**Setting the lattice parameter a of BaSrTi2Se6 (P4/mmm) by varying the pressure**

The aim is the pressure at which BaSrTi2Se6 (P4/mmm) has a lattice parameter a of 4.965 Å, to within 0.009 Å. Calculations use PBE in VASP 6.6.1. The available settings are 0, 2, 4 and 8 GPa. No other setting can be run.

The first run, at 2 GPa, gives 5.005 Å.
It is known that pressure usually shortens the lattice parameters. Because the current value is too high, the next run used 8 GPa and obtained 4.881 Å.
A linear estimate puts the target at roughly 3.9 GPa, so the next run is at 4 GPa, the closest setting. It gives 4.959 Å.
This is within the tolerance. The search is complete after three runs.